Which of these 8 crystals of space group Cm reaches a band gap of 2.06 eV, to within 0.08 eV? Candidates were calculated one by one, vdW-DF-cx in SIESTA. The structures had been relaxed with rVV10 beforehand. Candidates with their known mean atomic mass:

\begin{tabular}{lr}
\hline
candidate & mean atomic mass (u) \\
\hline
HfVPd3Te10 & 121.65 \\
Mg3GeO4 & 26.19 \\
HfVPd3Se10 & 89.23 \\
AlGa2BN4 & 29.16 \\
Cu3GeO4 & 40.91 \\
Ge3Sn5O8 & 58.71 \\
GeSn3O4 & 61.59 \\
HfVPd3S10 & 57.95 \\
\hline
\end{tabular}

In crystals of space group Cm, the mean atomic mass and band gap have mostly moved in opposite directions in earlier results: a higher mean atomic mass, a smaller band gap. That is used to pick the next candidate. I started with Cu3GeO4. Result: 0.00 eV. Too low, so next a crystal with a lower mean atomic mass: Mg3GeO4 (26.19 u), which gives 2.01 eV. This crystal meets the target within the tolerance. Total: two runs.